My goal was a lattice parameter b of 2.888 Å for NbMoN2 (Pmm2), within 0.001 Å, by adjusting the share of N replaced by C. I did the calculations in Quantum ESPRESSO 7.5 at the PBEsol level. Runs are possible only at 0, 6.25, 12.5 and 25 %.

I started at 6.25 % and got 2.894 Å.

The value was above the target. Since a single run doesn't show the direction, I made a second one at 0 %, which gave 2.888 Å. This meets the target of 2.888 Å within the tolerance, and I ended the search after two runs.